### The Young's modulus across crystals of space group Pmmm and the search for a desired value

Among 16 crystals of space group Pmmm, we seek one whose Young's modulus is 115.9 GPa within 10.0 GPa, calculating candidates one by one with PET-OMat-S in UPET 0.3.1. For each candidate the mean nearest-neighbour distance has been computed before, and the results are set out here.

| candidate | mean nearest-neighbour distance (Å) |
|---|---|
| CoNiMo2 | 2.615 |
| PdPt3 | 2.797 |
| MnZnPd2 | 2.688 |
| TiVSi2 | 2.552 |
| MnCrB4 | 1.904 |
| Ti2TaRuO8 | 1.981 |
| Mn7Co | 2.495 |
| Ca3Y3Sn2 | 3.433 |
| CsPbI2Cl | 3.287 |
| Cr3SiO8 | 1.863 |
| TaCoRhIr | 2.701 |
| MnFe2Ni7Pt2 | 2.536 |
| Ti6NbCu4Mo | 2.681 |
| NiCuIrMo | 2.623 |
| ZrTa3C4 | 2.249 |
| Al4NiCu3 | 2.530 |

In earlier results for crystals of space group Pmmm, the mean nearest-neighbour distances and Young's moduli have mostly moved in opposite directions, a larger mean nearest-neighbour distance usually meaning a lower Young's modulus. The selection follows this pattern.

1. Starting with NiCuIrMo, one obtains a Young's modulus of 197.7 GPa.
2. This is too high, so a crystal with a larger mean nearest-neighbour distance is taken next: TaCoRhIr, whose mean nearest-neighbour distance is 2.701 Å. It gives 402.0 GPa.
3. With TaCoRhIr, the value has moved in the wrong direction, so factors other than the mean nearest-neighbour distance must play a part. The search goes on. As the result exceeds the target, the next candidate should have a larger mean nearest-neighbour distance. Ca3Y3Sn2, with 3.433 Å, yields 60.9 GPa.
4. A linear estimate places the target at a mean nearest-neighbour distance of about 3.315 Å, and the remaining candidate nearest to it is CsPbI2Cl, whose mean nearest-neighbour distance is 3.287 Å. Its result is 11.0 GPa.
5. The calculation for CsPbI2Cl runs counter to the rule of thumb and takes the result further from the target. Clearly, the mean nearest-neighbour distance is not the whole story, and the search continues. As the result falls short of the target, the next candidate should have a smaller mean nearest-neighbour distance. PdPt3, with 2.797 Å, yields 112.7 GPa.

The result agrees with the target of 115.9 GPa to within the tolerance, so this crystal is the one required.